Tuning the mean nearest-neighbour distance of ZrCuHg2 (F-43m) by biaxial strain in the (001) plane

The goal is a mean nearest-neighbour distance of 2.930 Å for ZrCuHg2 (F-43m), within 0.001 Å. We vary the biaxial strain in the (001) plane and calculate with PBE in VASP. Calculations are available only at 0, +1, +2 and +3 %.

The first run, at 0 %, gives 2.923 Å.

The value so far is too low. Since stretching a crystal usually moves its atoms apart, the next run uses +1 %. It gives 2.926 Å.

Drawing a straight line through the last two results points to about +2.3 %. At the nearest setting, +2 %, the result is 2.932 Å.

Between the neighbouring settings +1 % and +2 %, the result passes through the target of 2.930 Å. Neither setting is within the tolerance. The nearest result is 2.932 Å at +2 %. By linear interpolation, the target would be reached at about +1.7 %.